Finding the share of Al replaced by Zn that gives AlGa (Aem2) the wanted lattice parameter a

Here we search for the share of Al replaced by Zn that gives AlGa (Aem2) a lattice parameter a of 4.575 Å, within 0.007 Å. Each run is a calculation with PET-MAD-S 1.6 in UPET 0.3.1. Only the settings 0, 25, 75 and 100 % can be used for the runs, so we have to pick from this list.

We start at 75 % and get 4.154 Å. That is too low, and one run alone does not tell us which way to go, so we make a second run at 0 %. It gives 4.572 Å. We have hit the target of 4.575 Å closely enough, so no more runs are needed. In total the search took two runs.